# A search among crystals that contain aluminium for a chosen maximum zone-centre phonon frequency without LO shift

In this section I look among 13 crystals that contain aluminium for one whose maximum zone-centre phonon frequency without LO shift is 719 cm⁻¹, to within 30 cm⁻¹. Each candidate was calculated in turn with SevenNet-l3i5, using SevenNet. The following table summarises the mean nearest-neighbour distance of each candidate, taken from calculations carried out earlier.

<table>
<tr><th>candidate</th><th>mean nearest-neighbour distance (Å)</th></tr>
<tr><td>Al2Mo (Cmmm)</td><td>2.643</td></tr>
<tr><td>AlGa3Cu4O8 (P-3m1)</td><td>1.901</td></tr>
<tr><td>Al2InAsP2 (P3m1)</td><td>2.449</td></tr>
<tr><td>Al3Cu2Rh (Fmm2)</td><td>2.476</td></tr>
<tr><td>Y3Sc2AlN6 (P2/m)</td><td>2.278</td></tr>
<tr><td>AlNiRhIr (R3m)</td><td>2.494</td></tr>
<tr><td>Al2GaB2N5 (R3m)</td><td>1.709</td></tr>
<tr><td>LaLuAl2O6 (I-42m)</td><td>2.002</td></tr>
<tr><td>Cr2Al2C3 (C2/m)</td><td>1.982</td></tr>
<tr><td>AlAsO4 (P3_221)</td><td>1.715</td></tr>
<tr><td>Al2AgAuO4 (P-6m2)</td><td>1.990</td></tr>
<tr><td>Nb2AlCN2 (I4mm)</td><td>2.077</td></tr>
<tr><td>ScAlN2O8 (C2)</td><td>1.466</td></tr>
</table>

Earlier results for crystals that contain aluminium show that those with a larger mean nearest-neighbour distance mostly have a lower maximum zone-centre phonon frequency without LO shift. I use this to guide the choice of the next candidate. A first calculation, for Nb2AlCN2, gives 650 cm⁻¹. Since the value falls short of the target, the next candidate should have a smaller mean nearest-neighbour distance. I chose Cr2Al2C3 (1.982 Å) and obtained 707 cm⁻¹. The search is over: this is the crystal that meets the target of 719 cm⁻¹.